## The band gap of crystals that contain silicon and the search for a match

Which of 11 crystals that contain silicon comes to a band gap of 2.07 eV, within 0.20 eV, is found by calculating the candidates one after another with HSEsol in VASP 6.6.1. The crystal structures used here had been relaxed beforehand with a different method, PBEsol. To guide the choice, the table below gives the mean atomic mass of each candidate, which is known in advance.

| candidate | structure | mean atomic mass (u) |
|---|---|---|
| Si3Ge3N8 | Pm | 30 |
| Sc2Si2O7 | C2/m | 23 |
| ZrHf2SiO8 | I-4m2 | 50 |
| K2Si2O5 | I4_1/a | 24 |
| Mg2SiSnN4 | Pc | 31 |
| Mg2SiSe4 | spinel | 56 |
| LiSiBO4 | I-4 | 16 |
| SiGe3 | P6_3mc | 61 |
| Si9Sn | I-4m2 | 37 |
| HfSi5Ge6 | P3m1 | 63 |
| NbCrSi4N6 | P-3m1 | 28 |

Among crystals that contain silicon, a higher mean atomic mass has mostly gone together with a smaller band gap in earlier results, and the search makes use of this.

For LiSiBO4, tried first, the band gap is 8.38 eV. Too high, so we move to a higher mean atomic mass. The choice is Mg2SiSe4, whose mean atomic mass is 56 u, and its result is 0.88 eV. Following a straight line through the latest pair of results gives a mean atomic mass of about 50 u. At 50 u, ZrHf2SiO8 is the closest candidate left, and it gives 5.73 eV. So the search ends without finding the crystal it was looking for. Taken together, the earlier results and the search rule narrow the mean atomic mass down to between 50 u and 56 u, a window that none of the remaining candidates enters. The nearest approach to the target of 2.07 eV was made by Mg2SiSe4, with 0.88 eV.